### Strain along [100] under uniaxial stress and the uniaxial stress of Ga2In2AsN3 (Pm)

The task for Ga2In2AsN3 (Pm) is to find the strain along [100] under uniaxial stress that brings its uniaxial stress to −2.8 GPa, within 0.2 GPa, using PBE calculations in CP2K 2026.2. Available settings for the runs: -1.5, -0.75, +0.75 and +1.5 %, and no others.

At +1.5 %, the first calculation returns 2.3 GPa. Result too high at this point. It is known that more stretching needs more tensile stress. Following that, +0.75 % was tried and gave 1.0 GPa. From the last two runs, a linear estimate gives roughly −1.44 %. The closest setting that can be run is −1.5 %, and it yields −2.7 GPa. This meets the tolerance. Search finished.